At which strain along [110] under uniaxial stress does the volume per atom of PtW (P4/mmm) reach 15.509 Å³, within 0.006 Å³? Calculations with PBE in GPAW 26.7.0 are used to answer this. Calculations are available at -4.5, -3, -1.5 and 0 % and at no other settings.

The first run, at -3 %, gives 15.469 Å³.

With the current result too low, the next step follows from the fact that stretching a crystal usually gives it more volume. That step is 0 %, and its value is 15.557 Å³.

Fitting a straight line to the last two runs gives an estimate of about -1.6 % for the target. With -1.5 % as the nearest available setting, the result is 15.508 Å³.

This lies within the tolerance of the target, and the search ends after three runs.

In the table below, the runs are listed once more, in the order in which they were performed.

```
strain (%)  volume per atom (Å³)
-3                        15.469
0                         15.557
-1.5                      15.508
```